## A target bulk modulus among crystals of space group R-3m

Out of 8 crystals of space group R-3m, one is sought whose bulk modulus equals 53 GPa within 7 GPa. The bulk modulus is computed candidate by candidate with PBEsol in the unnamed code.

The table below lists the volume per atom for each candidate. These values come from earlier calculations.

| candidate | volume per atom (Å³) |
|---|---|
| KGdTe2 | 34.864 |
| AmRbO2F2 | 17.035 |
| Pt | 15.097 |
| KDyTe2 | 34.414 |
| ZnBe6Ni | 8.784 |
| InAgO2 | 14.633 |
| CeSnO4 | 12.135 |
| KLuTe2 | 33.161 |

In crystals of space group R-3m, the bulk modulus and the volume per atom have mostly varied in opposite directions in earlier results. The search relies on this tendency when choosing candidates.

The first candidate is Pt. Its bulk modulus comes out as 285 GPa.

The target lies below this value. The next crystal should have a larger volume per atom, and KGdTe2, at 34.864 Å³, is chosen. Its result is 29 GPa.

A linear estimate from the last two results places the target near a volume per atom of 33.011 Å³. The closest remaining candidate is KLuTe2, at 33.161 Å³. Its result is 31 GPa.

The result is below the target. Moving to a smaller volume per atom leads to AmRbO2F2, whose volume per atom is 17.035 Å³. The calculation gives 52 GPa.

With this result the sought crystal is found. The search is complete.